The volume per atom of V2FeRu (P4/mmm) depends on the biaxial strain in the (100) plane. Using PBEsol in Quantum ESPRESSO 7.5, we search for the setting that brings it to 12.23 Å³, within 0.02 Å³. Runs are available at -1.6, -0.8, 0, +0.8 and +1.6 % and at no other settings.

We begin at 0 % and obtain 12.33 Å³.

Because the current value is too high and stretching a crystal usually gives it more volume, the setting is moved accordingly. The run at −0.8 % gives 12.24 Å³.

This result lies within the tolerance of the target, and the search ends here.